The aim is to determine the pressure for which GaN (zinc blende) attains a band gap of 1.911 eV, within a tolerance of 0.010 eV. The calculations are carried out in Elk with PBEsol. Calculations are available only at the following settings: 0, 2, 4, 6 and 8 GPa.

Starting at 0 GPa, the value obtained is 1.722 eV.
At the extreme setting used first, the value was too low. This leaves only the settings on one side to be tried. The run at 4 GPa gives 1.851 eV.
Linear estimation from the two latest results suggests a setting of about 5.9 GPa. The nearest one available, 6 GPa, returns 1.912 eV.
The deviation from the target is within the tolerance, and the search stops here.